## Searching among crystals of space group I4/mmm for a target Young's modulus

This section identifies a crystal among 12 crystals of space group I4/mmm whose Young's modulus equals 121.0 GPa within 10.0 GPa. Each candidate is calculated in turn with PET-OMAD-S in UPET 0.3.1.

Earlier calculations give the following values of mean nearest-neighbour distance for the candidates.

| candidate | mean nearest-neighbour distance (Å) |
|---|---|
| LuNi2B2C | 1.832 |
| Ca2Sb | 3.171 |
| Ba2Hg | 3.509 |
| Hf2Cu | 2.809 |
| YGaIn2N4 | 2.162 |
| Sn4Pb4TeSe3S4 | 2.962 |
| ZrTi2C3 | 2.130 |
| Sc2InN3 | 2.207 |
| Cd2SnSe3 | 2.813 |
| SrCu2Si2 | 2.559 |
| Ta3NbC4 | 2.215 |
| Cs3Rb2I3Br2 | 3.588 |

The choice of candidates follows a trend seen in earlier results for crystals of space group I4/mmm. In these, a larger mean nearest-neighbour distance usually comes with a lower Young's modulus.

1. We start with Ba2Hg and obtain a Young's modulus of 29.5 GPa.
2. A smaller mean nearest-neighbour distance should raise the result, so we calculate Sn4Pb4TeSe3S4, with 2.962 Å, and find 61.5 GPa.
3. A straight line through the last two results puts the target at a mean nearest-neighbour distance of about 1.945 Å. Of the remaining candidates, LuNi2B2C comes closest (1.832 Å) and gives 198.2 GPa.
4. A linear estimate from the last two results places the target near a mean nearest-neighbour distance of 2.470 Å. The nearest remaining candidate, SrCu2Si2 with 2.559 Å, yields 144.8 GPa.
5. From a straight line through the two most recent results, the target corresponds to a mean nearest-neighbour distance of about 2.883 Å. The closest remaining crystal is Cd2SnSe3 (2.813 Å), with a result of 70.4 GPa.
6. From a straight line through the two most recent results, the target corresponds to a mean nearest-neighbour distance of about 2.640 Å. The closest remaining crystal is Hf2Cu (2.809 Å), with a result of 121.4 GPa.

The value matches the target of 121.0 GPa within the tolerance, so this crystal ends the search after six runs.